We're looking through 8 crystals that contain selenium for a band gap of 4.11 eV, with a tolerance of 0.08 eV. The band gap of each candidate is calculated with mBJ in VASP 6.6.1 as we go. For the structures, we used ones already relaxed with PBE, a separate method from the one used here.

For every candidate, we already know the mean atomic mass, listed here:

```
candidate,mean atomic mass (u)
Mg6Te2SeS3 (P31m),48.02
MgZnSe2 (R3m),61.91
Zn5Te3Se2 (I-4m2),86.76
Cd3TeSeS (Cm),95.98
CsGaTeSe (Fmmm),102.30
Mg2Zn4Se5S (P3m1),61.42
Mg2SeS (R3m),39.91
SnSe2 (Fd-3m),92.22
```

We can lean on earlier results here. For crystals that contain selenium, a higher mean atomic mass mostly comes with a smaller band gap.

Starting with Mg6Te2SeS3, we get a band gap of 3.16 eV. Below the target. Next is Mg2SeS, whose mean atomic mass is lower at 39.91 u, giving 4.06 eV. Here we have it: this crystal is the one we wanted.